**Searching single layers for a target ionisation energy**

This page records a search among 14 single layers for an ionisation energy of 5.16 eV (tolerance 0.20 eV). Calculations were done one by one with HSEsol in VASP 6.6.1. All structures come from an earlier relaxation with rev-vdW-DF2. Earlier calculations already give the band gap for all candidates. Here they are:

```
candidate,band gap (eV)
PbSb2Te4,1.1
CoCl2,3.8
SnTe,0.8
MnCl2,4.5
TlAuI4,1.4
SnSe,1.4
ZrSnS4,1.0
ScFeCl6,3.1
NiSnBr6,2.8
SnSb2Te4,0.8
MoO3,2.9
BP,1.3
PtSnSe4,1.5
CrBr3,3.0
```

Earlier results for single layers show that those with a larger band gap mostly have a higher ionisation energy. I used this to guide the choice.

First candidate: NiSnBr6, with 7.74 eV. Too high. I moved to SnSb2Te4, whose band gap is smaller at 0.8 eV, and got 5.14 eV. That matches the target of 5.16 eV within the tolerance, so this crystal is the one, found after two runs.